## Search for a target volume per atom among crystals that contain aluminium

The volume per atom of 11 crystals that contain aluminium is calculated one candidate at a time, with PBEsol in the unnamed plane-wave code, until one comes within 0.40 Å³ of 15.36 Å³.

The following table gives the known mean atomic mass of every candidate.

| candidate | structure | mean atomic mass (u) |
|---|---|---|
| Al3GaIn2P6 | P3m1 | 47.2 |
| Al3Co | P6_3/mmc | 35.0 |
| VAlAsN | P3m1 | 41.7 |
| AlGa2Cu3S6 | C2/m | 45.8 |
| V3Al | Pm-3n | 45.0 |
| Al3CoCuPt | P4mm | 66.4 |
| LaScAlGaO6 | R3 | 37.7 |
| AlGa2In3As6 | P1 | 80.0 |
| Hf2Al3Rh | R-3m | 90.1 |
| Al2CuPSe2 | I-4m2 | 51.1 |
| Al4SnO8 | C2/m | 27.3 |

For crystals that contain aluminium, a higher mean atomic mass has in earlier results usually been accompanied by a larger volume per atom. The next candidate was selected accordingly.

Hf2Al3Rh is calculated first and gives 16.44 Å³.

This result is too high, so a crystal with a lower mean atomic mass is taken next: AlGa2In3As6, with 80.0 u. It gives 25.29 Å³.

AlGa2In3As6 does not follow the rule of thumb, as its result lies further from the target. Factors other than the mean atomic mass thus contribute. The search proceeds. Since the result is too high, VAlAsN is chosen next for its lower mean atomic mass of 41.7 u. Its calculated value is 15.58 Å³.

As the result lies within the tolerance, the search ended with this crystal.